For BN (P6_3/mmc), the biaxial strain in the (0001) plane is varied until the band gap reaches 3.43 eV within 0.01 eV, with each run calculated by PBEsol in VASP 6.6.1. The crystal structures had been relaxed with rVV10 before these calculations. At settings other than 0, +1.2, +2.4 and +3.6 %, no runs could be done.

We start at +2.4 %, which gives 3.34 eV. This is too low, and one run does not show which way to go, so a second run is made at +1.2 %. It gives 3.43 eV. This is within the tolerance, so the search ended after two runs.